For GaSb (I-4m2), I'm looking for the strain along [110] under uniaxial stress that gives a mean nearest-neighbour distance of 2.822 Å ± 0.001 Å, using PET-MAD-S 1.6 in UPET. The runs are limited to the following settings: -2.25, -1.5, -0.75 and 0 %.

The first calculation, at 0 %, gives 2.844 Å. Stretching a crystal usually moves its atoms apart. Given that the value is too high, -0.75 % is the sensible next setting, and it gives 2.837 Å.

Drawing a straight line through the last two results puts the target near -2.36 %. I ran the nearest setting, -2.25 %, and got 2.822 Å. That meets the target of 2.822 Å within the tolerance. The search is finished.